The question is which strain along [100] under uniaxial stress gives IrRu4W (Amm2) a mean nearest-neighbour distance of 2.631 Å, with a tolerance of 0.003 Å. PET-OMat-S calculations in UPET 0.3.1 settle it. Only the settings -3.6, -2.4, -1.2 and 0 % are available for calculation, and no values in between can be run.

A first run at 0 % yields 2.683 Å.

It is known that stretching a crystal usually moves its atoms apart. Because the current value is too high, the next run used -2.4 % and obtained 2.648 Å.

Drawing a straight line through the last two results puts the target near -3.6 %. The run at -3.6 %, the nearest setting, gives 2.631 Å.

Since the result is within the tolerance, the search ends.